# Which of the crystals of space group P-6m2 has the wanted maximum zone-centre phonon frequency without LO shift

We have 11 crystals of space group P-6m2. We want one whose maximum zone-centre phonon frequency without LO shift is 519.74 cm⁻¹, give or take 20.00 cm⁻¹. Candidates are calculated one by one with SevenNet-0 in SevenNet.

The table shows the bulk modulus for every candidate, taken from earlier calculations.

| candidate | bulk modulus (GPa) |
|---|---|
| LiNi6P4 | 174 |
| Ta2W3C5 | 335 |
| TaWCN | 330 |
| Mn4AlGaC2 | 169 |
| Al5CuIr | 119 |
| LiSc4Pb | 55 |
| Zr4AlGeC2 | 121 |
| Co3Cu | 172 |
| Al5Co3Ru2 | 112 |
| TiMo2CN2 | 309 |
| LiMn6In3Sb3 | 64 |

In crystals of space group P-6m2, bulk modulus and maximum zone-centre phonon frequency without LO shift mostly move together. Those with a higher bulk modulus tend to have a higher maximum zone-centre phonon frequency without LO shift. We choose with this in mind. We begin with Zr4AlGeC2. It gives 486.91 cm⁻¹. The result is below the target. We move to Mn4AlGaC2, with a higher bulk modulus of 169 GPa. Its result is 510.97 cm⁻¹. This crystal meets the target of 519.74 cm⁻¹. The search is complete.